Target band gap of AlBN2 (R3m): determination of the biaxial strain in the (0001) plane

Target: a band gap of 3.07 eV for AlBN2 (R3m), within 0.02 eV, set by biaxial strain in the (0001) plane. Runs use PBE in GPAW. Before these calculations, each structure was relaxed with PBEsol. The choice of setting is restricted to -2, -1, 0, +1 and +2 %.

The first run, at 0 %, gives 3.15 eV. Since the result is too high and the direction is not yet known, a second run at +1 % follows, giving 3.22 eV. By a straight line through the last two results, the target lies at about -1.1 %. Run at the nearest setting, -1 %: 3.06 eV. This meets the target within the tolerance, and no further runs are needed.